Using the unnamed code with r2SCAN, we determine the share of Ca replaced by Cd at which the lattice parameter a of CaF2 (fluorite) comes to 5.4387 Å, allowing a tolerance of 0.0030 Å. Runs are limited to 0, 25, 50, 75 and 100 %, and no intermediate settings are available.

At 25 %, the starting point, the result is 5.4277 Å. This is too low, and a single run does not show which way to go, so a second run is made at 0 %. It gives 5.4392 Å. The result is within the tolerance of the target value, so no further runs are needed. From an interpolation between the runs, exactly 5.4387 Å would lie near 1.1 %.